Calculations with PBE+D3(BJ) in the unnamed code are used to find at which share of Se replaced by S the lattice parameter b of Bi2Se3 (R-3m) equals 4.078 Å, within 0.006 Å. Calculations are available only at 0, 16.7, 50, 83.3 and 100 %.

The first run, at 100 %, gives 4.013 Å. The search began at the end of the range of settings, where the result came out too low. This leaves settings on one side only. With 50 % the calculation gives 4.076 Å. This meets the target of 4.078 Å within the tolerance, which ends the search.